Among 12 crystals of three elements, which reaches a Fermi velocity of 2.07 ×10⁵ m/s to within 0.20 ×10⁵ m/s? SIESTA calculations with vdW-DF-cx, one candidate at a time, will tell. All crystal structures had been relaxed with PBEsol before these calculations.

The mean atomic mass of each candidate is already known:

| candidate | structure | mean atomic mass (u) |
|---|---|---|
| Zr2NiPt | Amm2 | 109 |
| Al2FeIr | Heusler | 76 |
| LuIn2Pt | P4/mmm | 150 |
| GaAuMo2 | P4/mmm | 115 |
| Ni2RhMo | P3m1 | 79 |
| ZrWSi2 | Pmmm | 83 |
| GaAuRu2 | P4/mmm | 117 |
| Fe2CoNi | Heusler | 57 |
| Co2MoGe | Heusler | 72 |
| LuCd2Pt | P4/mmm | 149 |
| ZrHfN2 | P-6m2 | 74 |
| Zn2NiPt | Pmmm | 96 |

The mean atomic mass serves as a guide here, since earlier results for crystals of three elements show that a higher mean atomic mass mostly comes with a higher Fermi velocity. The calculation for LuCd2Pt, the first candidate, yields 6.44 ×10⁵ m/s. Above the target. Next is ZrWSi2, whose mean atomic mass is lower at 83 u, with a result of 5.46 ×10⁵ m/s. Since that is too high, Fe2CoNi, with a lower mean atomic mass of 57 u, is next. Result: 2.00 ×10⁵ m/s. This crystal matches the target value 2.07 ×10⁵ m/s, so the search stops after three runs.